To find which of 15 crystals that contain gadolinium had a volume per atom of 27.41 Å³ (tolerance 0.60 Å³), I calculated the volume per atom candidate by candidate using the unnamed plane-wave code with PBE.

For every candidate the mean atomic mass was already available, as listed below.

```
candidate            mean atomic mass (u)
GdYAs2 (R-3m)                        99.0
La3GdPt4Bi4 (P-43m)                 182.5
NdGdV2O6 (P4/mmm)                    49.9
GdYSb2 (R-3m)                       122.4
LaGd3O6 (P3m1)                       70.7
GdSc4In3O12 (P3m1)                   43.7
Gd2LuScO6 (P2_1/c)                   63.0
LaGdV2O8 (I-4m2)                     43.8
KGdRu2S6 (P4/mmm)                    59.1
GdV2BiO8 (I-4m2)                     49.7
GdZnHgPt (F-43m)                    154.6
CeGd3O4 (Amm2)                       84.5
GdGaO3 (R3c)                         55.0
Gd4Lu3ScO12 (P-1)                    69.5
GdLuO3 (Pnma)                        76.0
```

Earlier results for crystals that contain gadolinium showed that those with a higher mean atomic mass mostly had a larger volume per atom, so I used that to guide the choice. The first candidate was Gd4Lu3ScO12, and its volume per atom came out as 13.74 Å³. That was too low, so I took a crystal with a higher mean atomic mass next: GdZnHgPt, with a mean atomic mass of 154.6 u. It gave 20.51 Å³. The result was below the target, so the next candidate needed a higher mean atomic mass. I chose La3GdPt4Bi4 (182.5 u), which gave 27.73 Å³. That was within the tolerance of the target, so this crystal was the one I was looking for.